Searching among films with (11-20) faces for a target ionisation energy

Calculations with HSE06@PBE in GPAW are used to identify which of 11 films with (11-20) faces has an ionisation energy of 7.577 eV, to within 0.100 eV. They are done one candidate at a time. Before the present calculations, all structures were relaxed with PBEsol. The table below lists the band gap of every candidate, taken from earlier calculations.

```
candidate,crystal structure,film,band gap (eV)
Tl3AsSe3(11-20),R3m,9.8 Å,1.600
Zn2Cd2Te3S(11-20),–,"9 Å, S at the surface",2.152
ZnSiN2(11-20),P3m1,4.6 Å,2.533
MgTe(11-20),wurtzite,6.8 Å,3.463
GaP(11-20),wurtzite,5.7 Å,1.754
InAlSb2(11-20),R3m,11.2 Å,1.036
CdPbSeS(11-20),R3m,8.0 Å,2.216
AlGaO3(11-20),R-3,7.3 Å,4.071
SnC(11-20),wurtzite,"3.5 Å, H-capped",4.600
LiAlS2(11-20),P3m1,7.5 Å,3.825
AlInP2(11-20),R3m,4.0 Å,2.744
```

In earlier results for films with (11-20) faces, the band gap and the ionisation energy mostly rise together: a larger band gap goes with a higher ionisation energy. This is used to select the next candidate. The calculation for AlInP2(11-20), the first candidate, yields 6.176 eV. Too low. We move to a larger band gap and take AlGaO3(11-20), whose band gap is 4.071 eV. The result is 8.386 eV. According to a straight line through the last two points, the target lies at a band gap of about 3.585 eV. The remaining candidate closest to this is MgTe(11-20) (3.463 eV), giving 6.269 eV. A straight line through the last two results puts the target at a band gap of about 3.839 eV. Of the remaining candidates, LiAlS2(11-20) comes nearest (3.825 eV), and it gives 6.892 eV. After four runs, the search ends without a match. The results so far, together with the rule that guided the search, place the wanted crystal at a band gap between 3.825 eV and 4.071 eV, yet none of the remaining candidates falls within that interval. The closest result was obtained for LiAlS2(11-20), at 6.892 eV.